This part searches for a value of the strain along a shortest lattice vector under uniaxial stress that brings the band gap of ZrS2 (single layer) to 0.955 eV. Results within 0.004 eV count as a match. The method is LDA, and the program is VASP. Runs are possible only at the following settings: -1.5, -0.75, 0, +0.75 and +1.5 %.

A first run is made at −1.5 %. It gives 0.802 eV. The first result, taken at the outermost setting, was under the target. The search can only move one way from there, so −0.75 % followed, giving 0.880 eV. Following a straight line through the last two points, the target lies near −0.03 %. The next run is therefore at 0 %. It gives 0.955 eV. This value is close enough to 0.955 eV. No further runs are needed.